Which of the crystals that contain strontium has the band gap I want?

Here the task is to find, among 13 crystals that contain strontium, a crystal whose band gap is 0.94 eV, with a tolerance of 0.20 eV. Each candidate is calculated separately with PBEsol, running VASP 6.6.1.

I start from the formation energy of the candidates, which is known from earlier calculations:

| candidate | structure | formation energy (eV/atom) |
|---|---|---|
| SrAg3AuSb2 | R3m | −0.307 |
| Sr2GaSbO6 | P4/mbm | −2.332 |
| Sr2ZrTaO6 | P4/mmm | −3.164 |
| Sr2ZrTi2SnPb2O12 | I4mm | −2.638 |
| BaSrNCl | R3m | −1.451 |
| Sr3PbSe4 | Pm-3m | −1.685 |
| Sr3Ta2O8 | R-3m | −3.019 |
| NaSrCO3F | P-6m2 | −2.384 |
| SrCaCd4P4 | C2/m | −0.591 |
| Sr2ZrTiO6 | Fm-3m | −3.314 |
| Ba2SrNb2O8 | R-3m | −2.981 |
| BaSrCaWO6 | I-4 | −2.906 |
| Sr2CuCl2O2 | I4/mmm | −2.177 |

Within crystals that contain strontium, earlier results point to a trend: the formation energy and the band gap mostly move in opposite directions. I choose the next candidate with this in mind. For BaSrNCl, the first candidate, I find 1.46 eV. The result is too high. The next candidate should have a higher formation energy, so I take SrCaCd4P4, with −0.591 eV/atom, and obtain 0.81 eV. This is near enough to 0.94 eV, and I take this crystal as the one sought.